Finding the strain along [001] under uniaxial stress that gives ThGa4Co (Cmcm) a wanted mean nearest-neighbour distance

Question: what strain along [001] under uniaxial stress gives ThGa4Co (Cmcm) a mean nearest-neighbour distance of 2.5679 Å, within 0.0020 Å? Runs at several settings with PET-OMat-S in UPET answer it. The available settings are -4.5, -3, -1.5 and 0 %. Runs at other values are not possible.

A first calculation at 0 % gives 2.5791 Å. The value so far is too high. Since stretching a crystal usually moves its atoms apart, the next setting should lie on the side that corrects this, so the next run uses −3 %. It gives 2.5637 Å.

A straight line through the last two runs reaches the target at about −2.2 %. The nearest available setting is −1.5 %, which gives 2.5712 Å. Since −3 % and −1.5 % are adjacent settings and the target 2.5679 Å lies between their results, the search cannot go further. Neither result is within the tolerance. The closer is −1.5 %, giving 2.5712 Å. A linear estimate between the two places the target at roughly −2.2 %.